### Searching crystals of four elements for a given effective electron mass

I wanted one of 12 crystals of four elements with an effective electron mass of 0.17 mₑ, within 0.01 mₑ. The candidates were calculated one by one with PBEsol+D3 in SIESTA 5.4.2. Structural relaxation was done separately, with PBE, before any of these values were calculated.

Earlier calculations give the following minimum direct gap for the candidates:

| candidate | structure | minimum direct gap (eV) |
|---|---|---|
| BaSrIn2O5 | Cc | 1.00 |
| Lu3CuTe2S3 | P-62m | 1.43 |
| Zn4SiGeO8 | I-4 | 2.31 |
| Be3Cd3Se5S | P3m1 | 1.02 |
| Na2Bi2TeS3 | Cm | 1.27 |
| MgGa4CdO8 | F-43m | 2.09 |
| AlGa2AsP2 | P3m1 | 1.14 |
| MgZn4SeS4 | R3m | 1.78 |
| ZnCdTeSe | Pm | 0.60 |
| MgAl4CdO8 | F-43m | 3.43 |
| MgIn4CdO8 | F-43m | 1.26 |
| Si3GeSn2N8 | C2 | 1.85 |

Looking at earlier results for crystals of four elements, those with a larger minimum direct gap tend to have a larger effective electron mass. I used that to pick candidates. The first candidate is MgAl4CdO8, and its effective electron mass comes out at 0.33 mₑ. Too high. Moving to a smaller minimum direct gap, the next candidate is Zn4SiGeO8 (2.31 eV), which gives 0.28 mₑ. That's too high, so next is a crystal with a smaller minimum direct gap: MgZn4SeS4, at 1.78 eV. It gives 0.17 mₑ. It's within the tolerance, so this is the one. Total: three runs.